## The hunt for a set elastic constant C11 among crystals of three elements

Which of 14 crystals of three elements has an elastic constant C11 of 180 GPa, within 20 GPa? Calculations with r2SCAN in VASP, one candidate at a time, can find out. Each candidate's volume per atom has been calculated before, and the values are listed below.

```
candidate	volume per atom (Å³)
Ga2InAs3 (P3m1)	24.65
SrPd2O6 (P-31m)	13.87
ZrV3C4 (Pm-3m)	10.03
ZrAlC2 (P4/mmm)	11.69
Cd4SeS3 (P3m1)	26.29
MgTiN2 (I-42d)	12.47
Cu2PbS2 (I4/mmm)	17.91
Zr4CN3 (Pm-3m)	12.31
Ga4As3P (P-43m)	22.10
BaCu2S2 (I4/mmm)	19.10
AlGa2As3 (I-4m2)	22.83
BaFeO3 (cubic perovskite)	12.24
Sc2AlN3 (P-3m1)	10.39
MnTlF3 (cubic perovskite)	15.19
```

A useful pattern holds for crystals of three elements in earlier results: a larger volume per atom mostly comes with a lower elastic constant C11. Starting with Zr4CN3, the calculation gives 536 GPa. Since the value is above the target, AlGa2As3 follows, its volume per atom of 22.83 Å³ being larger. It returns 145 GPa. The last two points suggest, along a straight line, a volume per atom near 21.89 Å³. Among those left, Ga4As3P is closest at 22.10 Å³, and its result is 123 GPa. Against expectation, Ga4As3P lands further from the target. Clearly volume per atom alone does not decide the outcome, and the search continues. Since the value is below the target, Cu2PbS2 follows, its volume per atom of 17.91 Å³ being smaller. It returns 130 GPa. Below the target, then. Next in line is MnTlF3, chosen for its smaller volume per atom of 15.19 Å³, and it gives 128 GPa. The result for MnTlF3 moved away from the target, against the rule of thumb, so volume per atom is not all that counts. The search goes on. To bring the value up, a crystal with a smaller volume per atom is chosen: SrPd2O6, at 13.87 Å³. It gives 184 GPa. That matches the target of 180 GPa, so this crystal is the one sought.